This search looks for the biaxial strain in the (001) plane that brings the volume per atom of MgSiAs2 (I-42d) to 22.70 Å³ (tolerance 0.03 Å³). Calculations use LDA in VASP. The available settings are limited to -3, -1.5, 0, +1.5 and +3 %, and the answer must be sought among these.

Starting point 0 %, result 22.90 Å³. With the value too high and knowing that stretching a crystal usually gives it more volume, we step over to −3 %. That run gives 22.49 Å³. Drawing a straight line through the last two points puts the target near −1.5 %. So next is −1.5 %: 22.72 Å³. That matches 22.70 Å³ within the tolerance. Search finished.